At which biaxial strain in the (001) plane does the mean nearest-neighbour distance of BaPbO3 (Imma) come to 2.3173 Å, within 0.0008 Å? Calculations with PBE, performed in VASP 6.6.1, are used to answer this. Only the following settings can be evaluated: 0, +0.8, +1.6 and +2.4 %.

The search begins at +1.6 %, which gives 2.3230 Å.

With the result too high, the next setting is chosen on the side indicated by physics: stretching a crystal usually moves its atoms apart. The run at 0 % returns 2.3123 Å.

A linear estimate from the last two runs places the target near +0.75 %. The run is therefore made at +0.8 %, the closest available setting, and gives 2.3176 Å.

This meets the tolerance, and the search is complete after three runs.

The runs described above are listed below in the order in which they were made.

```
strain (%),mean nearest-neighbour distance (Å)
1.6,2.3230
0,2.3123
0.8,2.3176
```